# Finding the right volume per atom among crystals of space group C222

To find which of 12 crystals of space group C222 has a volume per atom of 14.372 Å³ within 0.500 Å³, we run r2SCAN calculations in GPAW, one candidate at a time.

For guidance, the table below gives the known mean atomic mass of every candidate.

| candidate | mean atomic mass (u) |
|---|---|
| Ta2NbGe6 | 99 |
| ZrHfTi2S8 | 52 |
| TiTa3Si8 | 68 |
| Ti2VMoSi8 | 39 |
| ZrHfTi2Se8 | 83 |
| AuPdSn8 | 125 |
| AgAuSn8 | 125 |
| ZrHfTi2O8 | 41 |
| Ti2TaVSi8 | 46 |
| V2Cl | 46 |
| Ti2WGe6 | 79 |
| Al8Cu3Ru | 42 |

Looking at earlier results for crystals of space group C222, a higher mean atomic mass usually comes with a larger volume per atom. The search makes use of this.

We begin with Ti2WGe6, whose volume per atom comes out as 15.418 Å³.

The last result is too high, which points to a crystal with a lower mean atomic mass. For TiTa3Si8, with 68 u, we get 14.422 Å³.

This is the crystal we were looking for, so the search stops here.